Search over biaxial strain in the (001) plane for a target band gap of BN (zinc blende)

Using VASP 6.6.1 with G0W0@PBE, we change the biaxial strain in the (001) plane for BN (zinc blende) until its band gap lies within 0.020 eV of 5.834 eV. All crystal structures had been relaxed with PBE before these calculations. Calculations are limited to the settings -2.4, -1.6, -0.8 and 0 %.

Starting point: -0.8 %, giving 5.971 eV. The result is above the target, and the direction to move is not yet known. A run at -1.6 % gives 5.882 eV. A straight line through the last two results points to roughly -2.03 %. We take -2.4 %, the nearest setting available, and get 5.790 eV. The target 5.834 eV is bracketed by the neighbouring settings -2.4 % and -1.6 %, but neither result is close enough, so the search stops without a hit. -2.4 % is closest at 5.790 eV. Interpolating linearly yields about -2.02 %.